Task: among 9 crystals that contain vanadium, find one with a transverse speed of sound of 3.6 km/s, within 0.1 km/s. Each candidate is calculated in turn with MACE-MPA-0 in MACE.

The table below gives the known mean atomic mass of each candidate.

| candidate | mean atomic mass (u) |
|---|---|
| VCoNiRuSi8 (Cm) | 41.19 |
| TiNbV2O8 (P2/m) | 30.89 |
| V2MnFe (P4/mmm) | 53.17 |
| TaVCo6 (Cmmm) | 73.19 |
| Ta4NbV3C4 (Pm) | 84.80 |
| VInCd2O6 (C2/m) | 48.66 |
| VCr2AlSe6 (R3) | 65.57 |
| Ta2VSiC2 (I4mm) | 77.49 |
| NbVBC (R3m) | 41.67 |

For crystals that contain vanadium, those with a higher mean atomic mass mostly have a lower transverse speed of sound. This guides the choice.

1. Start with TaVCo6. The result is 3.1 km/s.
2. Below the target. The next candidate, VCr2AlSe6, has a lower mean atomic mass of 65.57 u. It gives 2.6 km/s.
3. This is further from the target, not closer. So the mean atomic mass is not the only factor. We go on with the search after VCr2AlSe6. Since the result is too low, VCoNiRuSi8 follows, its mean atomic mass being lower at 41.19 u. It gives 3.1 km/s.
4. That is too low. So a crystal with a lower mean atomic mass is next: TiNbV2O8, with 30.89 u. It gives 3.7 km/s.

This crystal fits. The search stops here.